Adjusting the biaxial strain in the (0001) plane to set the density of GaInN2 (P3m1)

Using PBEsol in VASP 6.6.1, we seek the biaxial strain in the (0001) plane for which the density of GaInN2 (P3m1) comes to 6.40 g/cm³, allowing a tolerance of 0.02 g/cm³. Only the settings -2, -1, 0, +1 and +2 % were available for the calculations, and any answer must be drawn from them.

A first calculation at 0 % gives 6.59 g/cm³.

The value so far was too high. Because stretching a crystal usually lowers its density, the next run used +2 %, which gave 6.41 g/cm³.

This meets the target of 6.40 g/cm³ within the tolerance, and the search stops.